Target: a basal-plane product of resistivity and mean free path of 8.425 ×10⁻¹⁶ Ω m² (tolerance 0.020 ×10⁻¹⁶ Ω m²) for CuSn (NiAs type), adjusted through the biaxial strain in the (0001) plane. Method: r2SCAN, the unnamed code. The computed settings are restricted to -2.4, -1.2, 0, +1.2 and +2.4 %.

Starting at 0 %, the calculation gives 8.667 ×10⁻¹⁶ Ω m². The value is too high. To determine the direction of change, a second run at -1.2 % was made, which gives 8.614 ×10⁻¹⁶ Ω m².

The previous change moved the value toward the target without reaching it. Continuing in the same direction, the run at -2.4 % gives 8.435 ×10⁻¹⁶ Ω m². The deviation from the target of 8.425 ×10⁻¹⁶ Ω m² is within the tolerance, and the search ends after three runs.